**Finding the share of Te replaced by Se that gives AgInTe2 (P-4m2) the longitudinal speed of sound I want**

The aim is to locate the share of Te replaced by Se for which the longitudinal speed of sound of AgInTe2 (P-4m2) comes to 3.32 km/s within 0.02 km/s, using PBEsol in the unnamed plane-wave code. We can run the calculation at 0, 25, 50, 75 and 100 % and at no other setting.

The first run, at 75 %, gives 3.45 km/s. The result lies above the target, and a second run at 100 % is needed to see which way the value moves. It comes out at 3.56 km/s. A linear estimate from the last two results points to roughly 45 %. Running at 50 %, the nearest setting to that, gives 3.37 km/s. The direction was right, but the step was too small. Going further, to 25 %, yields 3.31 km/s. That meets the target within the tolerance, so we can stop here.

All of the runs mentioned so far are collected below, in the order in which they were made.

<table>
<tr><th>share replaced (%)</th><th>longitudinal speed of sound (km/s)</th></tr>
<tr><td>75</td><td>3.45</td></tr>
<tr><td>100</td><td>3.56</td></tr>
<tr><td>50</td><td>3.37</td></tr>
<tr><td>25</td><td>3.31</td></tr>
</table>